The biaxial strain in the (0001) plane at which the density of Ir (hcp) reaches 22.881 g/cm³, within 0.040 g/cm³, is sought here by calculations with PBEsol in Quantum ESPRESSO 7.5. The settings considered here are restricted to -3, -2, -1 and 0 %.

The first run, at 0 %, yields 22.620 g/cm³.

It is known that stretching a crystal usually lowers its density. With the current value too low, the calculation was therefore repeated at -2 %, which yielded 23.151 g/cm³.

From a straight line through the two most recent results, the target is expected at about -1.0 %. The run is made at -1 %, the nearest available setting, and gives 22.876 g/cm³.

The required setting is -1 %, for which 22.876 g/cm³ is found.

All runs described above are listed in the table below in the order in which they were performed.

```json
[
  {"strain (%)": 0, "density (g/cm³)": 22.620},
  {"strain (%)": -2, "density (g/cm³)": 23.151},
  {"strain (%)": -1, "density (g/cm³)": 22.876}
]
```